Target: a minimum direct gap of 1.284 eV (tolerance 0.050 eV) for Al3Ga5Se8 (P3m1), to be reached by adjusting the biaxial strain in the (0001) plane. Method r2SCAN+D3(BJ), code GPAW. Runs are possible at -2, -1, 0, +1 and +2 % only.

The first run, at 0 %, gives 1.798 eV.

Since one run cannot show the direction, and the value is above the target, the next run is at +2 %. It yields 1.301 eV. That meets the target of 1.284 eV. Search complete.